At which share of S replaced by Se does the mean nearest-neighbour distance of Cd2HgS3 (P3m1) reach 2.5370 Å, within 0.0030 Å? We answer this with Stillinger-Weber calculations in LAMMPS 22 Jul 2025. The calculations are limited to a fixed set of settings, namely 0, 16.7, 66.7, 83.3 and 100 %.

We start at 100 %, which gives 2.6223 Å. Next came 83.3 %, which gave 2.5978 Å. It was chosen because the first run, made at the outermost setting, had produced a value that was too high, leaving only the settings on one side. That moved toward the target without reaching it, so the next run goes further, to 66.7 %, and gives 2.5747 Å. From a linear estimate based on the last two runs, the target lies at about 40 %. Running at 16.7 %, the nearest available setting, yields 2.5350 Å. This is close enough to the target of 2.5370 Å, within the tolerance, and the search ends after four runs.